## Screening crystals of four elements for a target formation energy

Which of 11 crystals of four elements has a formation energy of −0.5914 eV/atom, within 0.1000 eV/atom? The formation energy is calculated with r2SCAN in the unnamed code, one candidate at a time. The table lists the volume per atom of the candidates, as obtained in earlier calculations.

```
candidate,structure,volume per atom (Å³)
Mg2Zn2CdO5,Imm2,12.615
AlInBP3,Cm,18.665
Mg2Cd2HgTe5,C2,34.687
Rb2IBrO6,R3m,18.468
KLaTi2O6,Pmm2,11.947
Nb3V3CoRh,R3,14.776
Hf2NbAlO8,I-4,10.521
InCu2BS4,I-4,17.464
Sc2AlInO6,P-6m2,11.692
ZrTiMo2N4,P4mm,10.440
Ta2NbVO10,Pmm2,12.039
```

Earlier results for crystals of four elements show that a larger volume per atom mostly comes with a higher formation energy. This trend guides the choice of candidates.

The calculation for KLaTi2O6, chosen first, gives a formation energy of −3.3535 eV/atom. Since the value falls short of the target, a crystal with a larger volume per atom is chosen next. This is Mg2Cd2HgTe5, at 34.687 Å³, which gives −0.6846 eV/atom. This lies inside the tolerance, which identifies this crystal as the one sought.